Among 12 crystals that contain magnesium, we seek one with a formation energy of -0.78 eV/atom within 0.07 eV/atom. The calculations use HSE06 as implemented in VASP, one candidate at a time. Previous calculations provide the volume per atom for all candidates. The table below collects them.

| candidate | structure | volume per atom (Å³) |
|---|---|---|
| SrMg2As2 | P-3m1 | 25.0 |
| MgCdO2 | R3m | 14.1 |
| MgZrAlIr | F-43m | 16.4 |
| Mg2ScCuS4 | I-42m | 22.0 |
| MgZn2Al3Sb3Te3 | Cm | 29.9 |
| MgHfN2 | I4_1/amd | 11.0 |
| MgPbP2 | I-42d | 26.2 |
| Ca2MgO3 | P-3m1 | 12.3 |
| KMg4As2P | P4/mmm | 24.8 |
| MgCdSe2 | R3m | 27.7 |
| CaMgPb2P4 | P222_1 | 28.5 |
| MgSnO3 | Cmcm | 10.8 |

The choice of candidates follows a trend in earlier results for crystals that contain magnesium. There, a larger volume per atom mostly comes with a higher formation energy.

We start with MgCdO2, which gives -1.83 eV/atom. The result is too low. We therefore pick a crystal with a larger volume per atom: KMg4As2P, at 24.8 Å³. It gives -0.75 eV/atom. This crystal is therefore the one sought, and the search ends.